We looked among 12 crystals of space group P3m1 for one whose elastic constant C44 came to 126.08 GPa, within 4.00 GPa, calculating one candidate after another with PET-OMAD-S in UPET 0.3.1.

Earlier calculations had already given the mean nearest-neighbour distance of each candidate, as listed below.

```
candidate    mean nearest-neighbour distance (Å)
Al6AsP5                                    2.374
TiMoCN                                     2.142
Al2Ga2Sb3P                                 2.537
Cu3Au3Sn5Bi                                2.677
In2B2Sb3P                                  2.310
Ga3As2N                                    2.202
Si2SnPb                                    2.620
B3AsPN                                     1.797
BeCd3TeSe3                                 2.503
Ti2MoCN2                                   2.097
AlIn2SbP2                                  2.505
SiGe7                                      2.433
```

Previous calculations on crystals of space group P3m1 had shown a tendency for the elastic constant C44 to be lower when the mean nearest-neighbour distance was larger. That tendency guided which candidate came next.

The calculation for Al2Ga2Sb3P, the first candidate, gave 24.24 GPa.

With the result too low, the next pick was Ti2MoCN2, whose mean nearest-neighbour distance was smaller at 2.097 Å. It gave 166.93 GPa.

According to a linear estimate, the target corresponded to a mean nearest-neighbour distance of about 2.223 Å. The best match left was Ga3As2N, at 2.202 Å, giving 35.32 GPa.

A linear estimate from the last two results pointed to a mean nearest-neighbour distance of roughly 2.130 Å. The closest candidate left was TiMoCN (2.142 Å), which gave 124.52 GPa.

That was close enough to 126.08 GPa, so this crystal was the one the search had been looking for. It took four runs.